**Finding a target Debye temperature among crystals of space group Pmm2 that contain arsenic**

Candidates: 9 crystals of space group Pmm2 that contain arsenic. Target: a Debye temperature of 351.66 K, within 3.00 K. Method PBEsol, code GPAW, one candidate per run. The mean atomic mass of each candidate is already known and is listed below.

```json
[
  {"candidate": "Al8BiAs7", "mean atomic mass (u)": 59.33},
  {"candidate": "AlInAsP", "mean atomic mass (u)": 61.92},
  {"candidate": "Al6Sb3As2P", "mean atomic mass (u)": 59.00},
  {"candidate": "Ga4SbAs3", "mean atomic mass (u)": 78.18},
  {"candidate": "B4SbAsP2", "mean atomic mass (u)": 37.73},
  {"candidate": "Al2SbAs", "mean atomic mass (u)": 62.66},
  {"candidate": "AlInSbAs", "mean atomic mass (u)": 84.62},
  {"candidate": "Al4SbAs3", "mean atomic mass (u)": 56.81},
  {"candidate": "AlIn3As4", "mean atomic mass (u)": 83.89}
]
```

In earlier results for crystals of space group Pmm2 that contain arsenic, the Debye temperature is mostly lower when the mean atomic mass is higher. This is used to choose the next candidate.

1. Run 1 is AlIn3As4. Its Debye temperature is 265.05 K.
2. To bring the value up, Al2SbAs is taken next, with a lower mean atomic mass of 62.66 u. It gives 323.22 K.
3. Linear estimate: mean atomic mass about 52.28 u. Nearest remaining candidate: Al4SbAs3, at 56.81 u. Result: 349.81 K.

This is the crystal sought, and the search ends.